We search 11 crystals of four elements for a maximum zone-centre phonon frequency without LO shift of 396 cm⁻¹, within 20 cm⁻¹. The calculations use PET-OMAD-S in UPET 0.3.1. One candidate is done at a time.

Below is the volume per atom for each candidate, taken from earlier calculations.

```
candidate    structure  volume per atom (Å³)
GaIn3As2N2       P-4m2                19.960
Hf2TaVC2            Cm                13.982
GaIn3Sb3As        Amm2                31.540
YSc3GaN5            Cm                11.518
Zn4SbBr2N        I-4m2                19.024
Al3SbAs3P           Pm                22.928
Nb2Ge2SnC        I-4m2                19.914
Mg2Pb2Te3Se       Fmm2                37.483
TiTa2Nb2C5          Cm                10.780
Ta2Nb2CN3       I4/mmm                10.635
Ti3V3GaGe           R3                14.252
```

Earlier data on crystals of four elements help here. Those with a larger volume per atom tend to have a lower maximum zone-centre phonon frequency without LO shift. So the volume per atom points to the next candidate.

Start with GaIn3Sb3As. Result: 198 cm⁻¹. The result is below the target. So the next pick is Al3SbAs3P, with a smaller volume per atom of 22.928 Å³. It gives 392 cm⁻¹. That is close enough to 396 cm⁻¹. This crystal is the answer.